## Memo: maximum zone-centre phonon frequency without LO shift requirement and candidate selection among crystals that contain bismuth

Target: a maximum zone-centre phonon frequency without LO shift of 218 cm⁻¹, within 20 cm⁻¹, among 11 crystals that contain bismuth. Each candidate is calculated in turn with SevenNet-l3i5 in SevenNet.

For each candidate, the volume per atom is already known from earlier calculations:

```json
[
  {"candidate": "NaZr2BiO6 (Pmm2)", "volume per atom (Å³)": 14.80},
  {"candidate": "ScNiBi (half-Heusler)", "volume per atom (Å³)": 20.38},
  {"candidate": "Lu2BiN (P4/nmm)", "volume per atom (Å³)": 21.86},
  {"candidate": "Ca2TaBiO6 (P2_1/c)", "volume per atom (Å³)": 14.22},
  {"candidate": "KBiF4 (Cmmm)", "volume per atom (Å³)": 21.23},
  {"candidate": "ScTi2BiO6 (R3)", "volume per atom (Å³)": 11.92},
  {"candidate": "TiBiO3 (cubic perovskite)", "volume per atom (Å³)": 12.32},
  {"candidate": "Fe2BiP (P-6m2)", "volume per atom (Å³)": 16.06},
  {"candidate": "CoPdBiAs (Pmm2)", "volume per atom (Å³)": 18.41},
  {"candidate": "In2BiSe4 (P4/nnc)", "volume per atom (Å³)": 32.38},
  {"candidate": "Sr2TiBiSe6 (P4/mmm)", "volume per atom (Å³)": 29.58}
]
```

Within crystals that contain bismuth, the volume per atom and the maximum zone-centre phonon frequency without LO shift have tended to move in opposite directions: those with a larger volume per atom mostly have a lower maximum zone-centre phonon frequency without LO shift. This informs the choice. A first calculation for TiBiO3 returns 537 cm⁻¹. Next, Lu2BiN, picked for its larger volume per atom of 21.86 Å³ because the last value was too high. It returns 487 cm⁻¹. Too high. Moving to a larger volume per atom, the next candidate is In2BiSe4 (32.38 Å³), which gives 223 cm⁻¹. That matches the target of 218 cm⁻¹, and the search ends after three runs.